**Strain along [001] under uniaxial stress needed for the target minimum optical phonon frequency of HfO2 (P4_2/nmc)**

Goal: the strain along [001] under uniaxial stress at which the minimum optical phonon frequency of HfO2 (P4_2/nmc) reaches 87.4 cm⁻¹, within 1.0 cm⁻¹. Calculations with PBEsol in SIESTA 5.4.2 answer this. The available settings are limited to -2, -1, 0, +1 and +2 %.

Run 1 at −2 % gives 103.8 cm⁻¹. Result of the first run: too high, at the end of the range of settings. The search therefore continues on the one remaining side, with 0 %, which gives 93.0 cm⁻¹. A linear estimate from the last two runs puts the target near +1.0 %. We run at +1 %, the closest available setting, and get 87.0 cm⁻¹. This is close enough to the target, and the search ends after three runs.